## Determination of the biaxial strain in the (010) plane at which SiGe (Cm) attains a specified mean nearest-neighbour distance

The aim is a mean nearest-neighbour distance of 2.380 Å (tolerance 0.002 Å) for SiGe (Cm), to be reached by adjusting the biaxial strain in the (010) plane. All runs are carried out with GPAW 26.7.0 at the PBE level. No settings other than -1.6, -0.8, 0, +0.8 and +1.6 % are available for runs.

The initial run is carried out at 0 % and gives 2.403 Å. So far the value is too high. It is known that stretching a crystal usually moves its atoms apart, and the search is therefore moved to −1.6 %, where 2.379 Å results. Agreement with the target within the tolerance is reached, and the search is closed, two runs having been made. From interpolation between the runs, about −1.533 % is estimated for exactly 2.380 Å.